The aim is to find the biaxial strain in the (001) plane at which Sc2GeTe2Se2 (I-4m2) has a band gap of 0.26 eV, to within 0.02 eV. I use r2SCAN in VASP 6.6.1. The settings I can compute are limited to -1.6, -0.8, 0, +0.8 and +1.6 %.

Starting at 0 %, I get 0.34 eV. The value is above the target. To find the direction, I run a second point at +0.8 %, which gives 0.42 eV. The linear estimate from the last two runs is about -0.80 %. I run the closest setting, -0.8 %, and get 0.27 eV. This result lies within the tolerance of the target, and I stop after three runs.